Among 11 crystals that contain zirconium, we look for a volume per atom of 14.3 Å³, within 0.5 Å³. One candidate at a time, MACE-MPA-0 calculations in MACE give the volume per atom. The following table gives the mean atomic mass, known in advance, for each candidate.

| candidate | mean atomic mass (u) |
|---|---|
| ZrW (Cmmm) | 137.53 |
| ZrHf2CN2 (P-3m1) | 81.37 |
| La3Zr3In2C2 (P-4m2) | 94.41 |
| CaZrAl2O6 (Imm2) | 28.13 |
| ZrNbSiO6 (P3m1) | 34.25 |
| ZrCdSeC (P3m1) | 73.65 |
| ZrTiV2Co4Si4 (Pm) | 49.09 |
| ZrTi2TaN4 (P4mm) | 52.99 |
| LuY3Zr4Hf8 (P-6m2) | 139.66 |
| ZrGeSn2O8 (I-4) | 44.11 |
| ZrHfO4 (R-3m) | 55.62 |

The choice of candidates follows earlier results for crystals that contain zirconium, in which those with a higher mean atomic mass mostly show a larger volume per atom.

First comes CaZrAl2O6, with a result of 10.3 Å³. The result is too low. Next comes ZrHfO4, whose mean atomic mass is higher at 55.62 u, and it yields 11.2 Å³. Too low, so we pick ZrCdSeC, with a higher mean atomic mass of 73.65 u, and get 23.2 Å³. The search ends here without a match. The results so far and the search rule place the wanted crystal at a mean atomic mass between 55.62 u and 73.65 u, but none of the untried candidates falls in that range. The closest result is that of ZrHfO4, at 11.2 Å³.